To find out which strain along [001] under uniaxial stress brought the Fermi velocity of NiB (Cmcm) to 4.848 ×10⁵ m/s (within 0.006 ×10⁵ m/s), I did a series of calculations in VASP 6.6.1 with LDA. The calculations could only be run at -1.5, -0.75, 0, +0.75 and +1.5 %.

Starting at 0 %, I got 4.923 ×10⁵ m/s. This was too high. With only one result I could not tell which way to move, so the second run was at +1.5 %, giving 4.978 ×10⁵ m/s. From a linear estimate based on the last two runs, the target lay at about −2.05 %. I used −1.5 %, the nearest setting available, and got 4.848 ×10⁵ m/s. Since that was close enough to 4.848 ×10⁵ m/s, no further runs were needed.